At which biaxial strain in the (001) plane does the minimum direct gap of Ge2CO2 (I-4m2) come to 1.368 eV, within 0.008 eV? Calculations with PBE+D3(BJ), run in GPAW 26.7.0, are used to find out. Calculations are available only at -0.5, 0, +0.5 and +1 %.

The first run, at 0 %, gives 1.392 eV. The result exceeds the target, and a second point is needed to see which way to go. At −0.5 % the value is 1.426 eV. A straight line through the last two runs reaches the target at about +0.35 %. The nearest available setting is +0.5 %, which gives 1.354 eV. The target of 1.368 eV falls between the results of two adjacent settings, 0 % and +0.5 %, and no available setting lies between these. Neither result is within the tolerance. The best available is +0.5 %, giving 1.354 eV, and a straight-line estimate places the target near +0.32 %.